I want the pressure that brings the volume per atom of BaSrTi2O6 (P4/mmm) to 12.188 Å³, within 0.040 Å³, and I find it through rev-vdW-DF2 calculations in VASP. The available settings are 0, 1.5, 3 and 6 GPa. I cannot run the calculation at any other value.

The run at 3 GPa comes first and gives 12.266 Å³. So far the result has been too high. Pressure lowers the volume per atom, which is why I chose 6 GPa for the next run. The result was 12.080 Å³. Between the neighbouring settings 3 GPa and 6 GPa the result passes 12.188 Å³, but it lands within the tolerance at neither. The nearest result is 12.266 Å³, at 3 GPa. A straight-line estimate places the target at about 4.3 GPa.